**Finding a crystal with a chosen bulk modulus among crystals of space group P2/m**

Which of 14 crystals of space group P2/m has a bulk modulus of 51.50 GPa, within 7.00 GPa? To find out, we calculate the bulk modulus of one candidate after another with MACE-MPA-0 in MACE. Previous calculations have established the volume per atom of each candidate. These values are collected here.

```
candidate  volume per atom (Å³)
Al2Co                    13.013
SiSn3O8                  11.380
HfCd4SnO8                13.290
Ni7Pd                    11.563
Pb6SeS5                  27.754
HfGeSn2O8                11.899
NiPtMo2                  14.527
MnFe4Pt5                 14.225
PdPt5Sn8                 21.867
Co3Ni                    10.884
YScAlN3                  11.611
HfTiV2N4                  9.646
HfZn4SnO8                12.107
Hg4Te2SeS                26.422
```

Among crystals of space group P2/m, a larger volume per atom has mostly gone together with a lower bulk modulus in earlier results. The search uses this as a guide.

A first calculation, for YScAlN3, yields 180.06 GPa.

To bring the value down, we go to a larger volume per atom. The candidate PdPt5Sn8, at 21.867 Å³, gives 98.01 GPa.

Following a straight line through the last two results, the target should lie near a volume per atom of 27.681 Å³. The closest remaining candidate, Pb6SeS5 at 27.754 Å³, gives 48.72 GPa.

This crystal therefore meets the requirement, which completes the search.